At which biaxial strain in the (010) plane does SiGe (Imm2) reach a density of 3.90 g/cm³, within 0.01 g/cm³? This is answered with PBEsol calculations in VASP 6.6.1. Only the settings -0.5, 0, +0.5 and +1 % are available for calculation.

The first run, at 0 %, gives 3.93 g/cm³. The search has so far given a value that is too high. We used the fact that stretching a crystal usually lowers its density to choose the next setting. That setting is +1 %. The result is 3.87 g/cm³. Drawing a straight line through the last two runs gives about +0.50 %. At +0.5 %, the nearest available setting, the result is 3.90 g/cm³. The target is met within the tolerance. The search ends with this run.